**Biaxial strain in the (100) plane and the in-plane stress of Nb3Ga3N8 (Pm)**

For Nb3Ga3N8 (Pm), the aim is an in-plane stress of 2.74 GPa within 0.40 GPa, reached by varying the biaxial strain in the (100) plane. The runs use PET-MAD-S 1.6 in UPET. Calculations are available only at the settings -2, -1, +1 and +2 %.

A first calculation at −1 % yields −2.06 GPa. Physical reasoning fixes the next step. The present value is too low, and more stretching needs more tensile stress, so the search continues with +2 %, giving 3.88 GPa. A straight line through the last two runs reaches the target at about +1.4 %. The nearest available setting is +1 %, which gives 1.97 GPa. No available setting meets the target within the tolerance. The target of 2.74 GPa lies between the results for the neighbouring settings +1 % and +2 %, but neither result is close enough. The nearest is +1 %, with 1.97 GPa, and a linear interpolation between the two reaches the target at about +1.4 %.